## Search among crystals of space group P4/mmm that contain oxygen for a chosen density

This entry searches 12 crystals of space group P4/mmm that contain oxygen for a density of 5.9 g/cm³, within 0.1 g/cm³. Each candidate is calculated in turn with PET-OMAD-S in UPET.

The mean atomic mass is available for all candidates before the search. The list follows.

```
candidate	mean atomic mass (u)
LuBi2ClO4	87
BaCaHf2O6	63
BaSrHf2O6	68
HfTaPb2O6	87
LaTiSO2	50
ZrAl2PbO6	45
ZrNbPb2O6	69
LaLuAl2O6	46
RbLaTa2O7	63
Sr2TiNbO6	41
Ba2VInO6	54
LiTi2BiO6	41
```

Earlier results for crystals of space group P4/mmm that contain oxygen show that a higher mean atomic mass mostly goes with a higher density. This guides the choice of candidates.

Starting with HfTaPb2O6 gives 10.7 g/cm³. Above the target. The search turns to LiTi2BiO6, whose mean atomic mass is 41 u, a lower value. Its result is 5.9 g/cm³. This crystal is the match. The search took two runs.